A wanted density among crystals of three elements

Which of 9 crystals of three elements has a density of 3.640 g/cm³, within 0.200 g/cm³? We calculate the density with optB88-vdW in SIESTA, one candidate at a time. The mean atomic mass of every candidate is already known:

```
candidate  structure  mean atomic mass (u)
AlBiS3           R3c                  66.4
GePb4C3         P3m1                 117.2
Mg4Te3S        P-4m2                  64.0
Hg3TeS2         P3m1                 132.2
CuAg3Cl4       P-43m                  66.1
InCuSe2        P-4m2                  84.1
Y4PTe3         Pm-3m                  96.2
Zn4TeSe3         R3m                  78.3
ZrPtSi          Pnma                 104.8
```

Earlier results for crystals of three elements show a trend: the mean atomic masses and densities mostly rise together. This trend steers the choice of the next candidate. We start with Y4PTe3. Its density comes out as 5.752 g/cm³. The result exceeds the target. We move to a lower mean atomic mass and pick CuAg3Cl4 (66.1 u), which gives 4.312 g/cm³. Since the value is too high, we choose Mg4Te3S, whose mean atomic mass is lower at 64.0 u. Its result is 3.412 g/cm³. After three runs, no candidate remains in the expected range. Judging by the results and the rule behind the search, the wanted crystal should have a mean atomic mass between 64.0 u and 66.1 u. No untried crystal lies there. The closest result comes from Mg4Te3S, with 3.412 g/cm³.